For HfSnS4 (P2/m), the aim is a maximum zone-centre phonon frequency without LO shift of 331.2 cm⁻¹, within 2.0 cm⁻¹. The question is what biaxial strain in the (100) plane gets there, and PBE+D3(BJ) calculations in VASP 6.6.1 answer it. Runs are possible at -1.5, 0, +1.5 and +3 %, and at no other settings.

The first run, at 0 %, gives 326.4 cm⁻¹. The value is below the target. With a single point the direction is unclear, so the next run is at +3 %, giving 310.7 cm⁻¹. The last two points, joined by a straight line, suggest about -0.9 %. Taking the nearest setting, -1.5 %, the result is 335.7 cm⁻¹. The two neighbouring settings -1.5 % and 0 % straddle the target of 331.2 cm⁻¹, but neither result is close enough to count. The smaller miss belongs to -1.5 %, with 335.7 cm⁻¹. Joining the two results with a straight line puts the target at about -0.8 %.